In this example we want to find the biaxial strain in the (001) plane at which the volume per atom of Pt8Si3Ge (P2/m) comes to 16.235 Å³, within 0.010 Å³. We answer this with calculations using PBE in CP2K 2026.2. Only -0.5, 0, +0.5 and +1 % are available as settings for the runs, and any answer must be chosen from among them.

At 0 %, the starting point of the search, the result is 16.148 Å³. With a value that is too low, we can use what physics tells us to pick the next setting. In this case stretching a crystal usually gives it more volume, which points toward +0.5 %, and that setting gives 16.228 Å³. That result is close enough to the target, 16.235 Å³, and the search ends after two runs.